The task is to determine at which pressure the mean nearest-neighbour distance of MoTeO6 (Pmm2) comes to 1.8355 Å within 0.0010 Å. Each run is a PBE calculation in VASP. The setting cannot be varied freely here, because results can be obtained at 0, 3, 6 and 12 GPa and at no other values.

The first run, at 0 GPa, gives 1.8648 Å. So far the value is too high. Since pressure usually brings the atoms closer together, the next setting should lie on the side that corrects this, and we therefore try 3 GPa, which gives 1.8564 Å. Drawing a straight line through the last two results, we expect the target near 10.5 GPa. We therefore run at 12 GPa, the closest setting available, and obtain 1.8351 Å. The result is within the tolerance of the target, so we stop here, having made three runs.